Using tblite with GFN1-xTB, runs at several values of the pressure are made until the volume per atom of GaAs (zinc blende) is within 0.100 Å³ of 23.426 Å³. Runs are available only at the following settings: 0, 1.5, 3 and 6 GPa.

The search starts at 0 GPa, which gives 24.098 Å³. Going to 3 GPa is the natural next step, because the value is too high and pressure lowers the volume per atom. The run at 3 GPa gives 22.930 Å³. The last two runs, joined by a straight line, give an estimate of about 1.7 GPa. The next run therefore goes to 1.5 GPa, the nearest available setting, giving 23.440 Å³. That is within the tolerance of the target, so the search ends after three runs in total.

For reference, here are all the runs described above, in the order they were carried out.

\begin{tabular}{lr}
\hline
pressure (GPa) & volume per atom (Å³) \\
\hline
0 & 24.098 \\
3 & 22.930 \\
1.5 & 23.440 \\
\hline
\end{tabular}